The task is to find the biaxial strain in its plane at which the minimum direct gap of GaSe (single layer) reaches 2.2 eV, within 0.1 eV. We answer this with PBEsol calculations in GPAW. Calculations are available only at the following settings: 0, +1, +2 and +4 %.

A first run at +1 % yields 2.0 eV. The result lies below the target. A second run at +4 % is needed to find the direction, and it gives 1.4 eV. From a straight line through the last two points, the target should lie near 0.0 %. The nearest setting we can use is 0 %, and it gives 2.2 eV. This meets the target within the tolerance, and the search is complete after three runs.